Among 12 crystals that contain nitrogen, one with a band gap of 1.0 eV within 0.2 eV is sought. Each candidate is calculated separately using revPBE in GPAW 26.7.0. All structures used here had previously been relaxed with PBEsol.

For all candidates the mean atomic mass is known in advance. The values are:

| candidate | mean atomic mass (u) |
|---|---|
| In2SbN (P3m1) | 91 |
| TaNb2VC2N2 (Pm) | 59 |
| HfSi5N8 (I-4) | 31 |
| Si2GeN4 (P2_1/m) | 26 |
| AlGa2N3 (Cm) | 35 |
| Si3N4 (P31c) | 20 |
| Nb3CN2 (P-3m1) | 53 |
| Al2GaIn3N6 (Cm) | 46 |
| TaGaPb2N4 (P4mm) | 90 |
| AlGa2N3 (Cc) | 35 |
| AlGa4InN6 (P3m1) | 42 |
| AlBSbN (Pmm2) | 43 |

For crystals that contain nitrogen, earlier results indicate that the band gap is mostly smaller when the mean atomic mass is higher. This rule guided the next choice.

For the first candidate, TaNb2VC2N2, the result is 0.0 eV.

Because the result is too low, Al2GaIn3N6 is calculated next, as its mean atomic mass of 46 u is lower. It gives 0.8 eV.

This is the crystal being searched for, and the search ends after two runs.